At what pressure does the lattice parameter a of CaWO3 (cubic perovskite) reach 3.902 Å, to within 0.002 Å? We answer this with calculations using r2SCAN in GPAW. Only the settings 0, 2, 4 and 6 GPa are open to calculation, and no values in between can be tried.

Our first calculation is made at 0 GPa. It gives 3.937 Å. So far the value is too high. Physics gives a clear hint here: pressure usually shortens the lattice parameters. Following that hint, we move to 2 GPa and obtain 3.925 Å. A linear estimate from the last two runs puts the target near 5.8 GPa. The nearest setting we can use is 6 GPa, and it gives 3.903 Å. That is close enough to the target of 3.902 Å, so we stop.